### Adjusting pressure to reach a target change in volume per atom for LiBS2 (R3m)

Using PBE in GPAW, I search for the pressure that gives LiBS2 (R3m) a change in volume per atom of -3.3 %, with a tolerance of 0.3 %. The workflow only runs at a fixed set of settings, so I can choose among 2, 4, 6 and 8 GPa and no other values.

The run at 8 GPa comes first and gives -10.2 %. Run one was made at the extreme setting and fell short of the target. With the remaining settings all on one side, 6 GPa came next. Its result was -8.1 %. A straight line through the last two runs reaches the target at about 1.4 GPa. The nearest available setting is 2 GPa, which gives -3.2 %. The value is within the tolerance, which completes the search in three runs.